Biaxial strain in the (100) plane needed for a given band gap in HfSnO4 (Cmmm)

Calculations with PBE, run in FLEUR, were used to find the biaxial strain in the (100) plane that brings the band gap of HfSnO4 (Cmmm) to 2.007 eV, allowing a deviation of 0.010 eV. Calculations for this entry are available only at -0.8, 0, +0.8 and +1.6 %.

A first calculation at 0 % returns 2.176 eV. The value lies above the target. With only one point it is unclear in which direction to move, so the next run is at -0.8 %. It gives 2.261 eV. A linear estimate from the last two results puts the target near +1.59 %, so the next run is at +1.6 %, the closest setting available, and gives 2.011 eV. The value is close enough to the target of 2.007 eV, which ends the search after three runs.